Which of the crystals that contain lanthanum has the wanted formation energy

This entry searches 11 crystals that contain lanthanum for one with a formation energy of -0.5852 eV/atom, allowing 0.1000 eV/atom. I calculate candidates in turn with PBE, using VASP. For each candidate, the table below lists the volume per atom from earlier calculations.

| candidate | structure | volume per atom (Å³) |
|---|---|---|
| LaTi2BiO6 | P4/mmm | 12.56 |
| La5CoSb3 | P6_3/mcm | 30.08 |
| LaTiRuSnO6 | F-43m | 12.37 |
| La3Ni5Ge | Imma | 18.54 |
| KNaLa2Sn4O12 | Pmm2 | 13.76 |
| LaY2TiO6 | P3m1 | 13.50 |
| CaLa2Ti | P-3m1 | 32.51 |
| La2GaInO6 | R-3 | 13.34 |
| La2In3Sn2Pb | Pmmm | 28.18 |
| LaGa2BO6 | R32 | 11.17 |
| La2Al3BiO9 | Cmmm | 11.02 |

The choice is guided by earlier results for crystals that contain lanthanum. In these, crystals with a larger volume per atom mostly also have a higher formation energy.

1. The first candidate is KNaLa2Sn4O12, and its formation energy comes out as -2.0927 eV/atom.
2. Too low, so I pick La2In3Sn2Pb, whose volume per atom is larger at 28.18 Å³. Its result is -0.5257 eV/atom.

The target is met by La2In3Sn2Pb, with -0.5257 eV/atom, after two runs in all.